**Step by step: setting the density of states near the Fermi level of Mo (bcc) with the share of Mo replaced by W**

For Mo (bcc), we want to find the share of Mo replaced by W at which the density of states near the Fermi level comes to 0.475 states/eV per atom, within 0.009 states/eV per atom. We answer this with calculations using r2SCAN in VASP. To answer this, we work with a short list of settings: 0, 50, 75 and 100 %. No other settings can be used for the runs.

To start, we run the calculation at 0 %. It gives 0.624 states/eV per atom.

With 75 %, the next run gives 0.456 states/eV per atom. We chose this setting because the first run, made at one end of the range, gave a value that was too high, which leaves only the settings on one side.

The target lies between the results at 0 % and 75 %, so the next run is at 50 %, which lies between them. It gives 0.479 states/eV per atom.

This is within the tolerance, so we stop. In total the search needed three runs.